This memo describes a search among 8 crystals of space group Pm for a crystal whose minimum direct gap is 3.71 eV, within 0.10 eV. Each candidate is calculated in turn with r2SCAN+D3(BJ) in VASP. Before these calculations, the structures were relaxed with r2SCAN. The table below lists the mean atomic mass of each candidate, which is already known.

\begin{tabular}{lr}
\hline
candidate & mean atomic mass (u) \\
\hline
CsRbGe2Br6 & 84.3 \\
ZnGa2In2CdO8 & 48.2 \\
CsNaGe2Br6 & 78.1 \\
B2SbAs & 54.6 \\
MgZnGa2In2O8 & 41.9 \\
B2AsP & 31.9 \\
CsKGe2Br6 & 79.7 \\
MgZn2CdO4 & 41.4 \\
\hline
\end{tabular}

For crystals of space group Pm, earlier results indicate that the minimum direct gap is mostly larger where the mean atomic mass is higher. The choice of candidates follows this trend.

The first candidate is MgZn2CdO4, and its minimum direct gap comes out at 1.19 eV. This is too low, so the next candidate has a higher mean atomic mass: CsKGe2Br6, whose mean atomic mass is 79.7 u. It gives 3.57 eV. From the last two results, a straight line reaches the target at a mean atomic mass of roughly 82.0 u. The remaining candidate closest to this is CsRbGe2Br6, at 84.3 u, and it gives 3.67 eV. That value is close enough to 3.71 eV, so this crystal is the one sought, found after three runs.